To find which of 12 crystals that contain zinc reaches a band gap of 2.37 eV (within 0.07 eV), candidates were run one by one with PBEsol+D3 in GPAW. Prior to the calculations, each structure was relaxed with PBE. The mean atomic mass of every candidate is already known and is listed below.

| candidate | structure | mean atomic mass (u) |
|---|---|---|
| CaZn3S4 | Amm2 | 45.56 |
| Mg2ZnAsP | P3m1 | 43.98 |
| MgZn2HgS4 | P3m1 | 60.49 |
| CaZn2TeS2 | Imm2 | 60.43 |
| BaZnAsF | P4/nmm | 74.16 |
| Zn2As3I | C2/c | 80.40 |
| MgZnSi2N4 | Pc | 25.24 |
| ZnSeO4 | Cmcm | 34.72 |
| CaZn3Te4 | Amm2 | 93.33 |
| Mg3ZnO4 | Amm2 | 25.29 |
| CaZn3Se4 | Amm2 | 69.01 |
| CaZn3O4 | Amm2 | 37.53 |

Guided by earlier results for crystals that contain zinc, where a higher mean atomic mass mostly came with a smaller band gap, the search picks candidates accordingly. Run 1: CaZn3Se4, with 1.19 eV. Too low. Moving to a lower mean atomic mass, the next candidate is CaZn3O4 (37.53 u), which gives 1.14 eV. Contrary to the trend, CaZn3O4 moves the result away from the target. The search proceeds with mean atomic mass as a rough guide only. Next, MgZnSi2N4, picked for its lower mean atomic mass of 25.24 u because the last value was too low. It returns 3.31 eV. Linear estimate from the last two results: a mean atomic mass of about 30.56 u. The closest candidate left is ZnSeO4, at 34.72 u, which yields 1.81 eV. From the last two results, a linear estimate calls for a mean atomic mass of roughly 31.18 u. Next is Mg3ZnO4, with 25.29 u, returning 2.38 eV. Since this crystal fits, the search stops after five runs.